At which biaxial strain in the (11-20) plane does the density of CdSe (wurtzite) come to 5.65 g/cm³, within 0.01 g/cm³? Calculations with bond-order, carried out in LAMMPS 22 Jul 2025, are used to answer this. Runs are possible at -1.6, -0.8, 0, +0.8 and +1.6 %, and at no intermediate or other setting.

At +0.8 %, the first calculation yields 5.70 g/cm³. It is known that stretching a crystal usually lowers its density. As the value so far is too high, the next setting lies on the side this indicates, and the run at +1.6 % gives 5.65 g/cm³. This lies within the tolerance of the target value, and no further runs are needed.